To find the biaxial strain in the (0001) plane at which Zn3AlInO6 (R3m) has a minimum direct gap of 1.275 eV within 0.004 eV, runs at several settings are calculated with PBEsol in VASP 6.6.1. Calculations are available only at -3, -2, -1 and 0 %.

Starting at 0 %, the result is 1.289 eV.

At the first setting, which lies at the edge of the range, the value was too high. The search continues on the only side left, with -1 %, and the result is 1.275 eV. The target is reached within the tolerance, and the search finishes here.